The question here is simple: which strain along [001] under uniaxial stress gives CaF2 (fluorite) a transverse strain of 0.22 %, to within 0.02 %? We answer it step by step with MACE-MPA-0 calculations in MACE. Each calculation has to use one of the settings listed here: -1, -0.5, +0.5 and +1 %.

We begin at -0.5 %, which gives 0.11 %.

So far the value is too low. Since a crystal that is stretched in one direction usually shrinks across it, the next setting to try is -1 %, which gives 0.21 %.

This is near enough to 0.22 %, so we stop after two runs.